Here the task was to find, among 9 crystals of space group R3, a crystal with a transverse speed of sound of 2.08 km/s (tolerance 0.08 km/s). We worked through them one by one with r2SCAN calculations in the unnamed plane-wave code.

Earlier calculations had already given us the volume per atom of all the candidates. They are listed here.

| candidate | volume per atom (Å³) |
|---|---|
| Al3InO6 | 9.4 |
| MgZnSi2O6 | 8.9 |
| YSc2InO6 | 12.6 |
| Ir4SiGe3 | 14.2 |
| MgZnGe2O6 | 9.8 |
| LuScAlBiO6 | 12.1 |
| MgHf2ZnO6 | 11.5 |
| MgZnSn2O6 | 11.3 |
| Sc2AlGaO6 | 10.2 |

Among crystals of space group R3, earlier results showed a larger volume per atom mostly going with a lower transverse speed of sound, and that guided which candidate we picked. We started with MgHf2ZnO6, which gave 2.90 km/s. It was too high, so we went for a crystal with a larger volume per atom. That was YSc2InO6, at 12.6 Å³, and it came out at 3.77 km/s. This time the rule of thumb failed. YSc2InO6 took us further from the target, so the volume per atom was not all that counted. We kept going. To bring the value down, the next pick had a larger volume per atom. It was Ir4SiGe3, whose volume per atom was 14.2 Å³, and the result was 2.10 km/s. That matched the target of 2.08 km/s, and the search ended after three runs.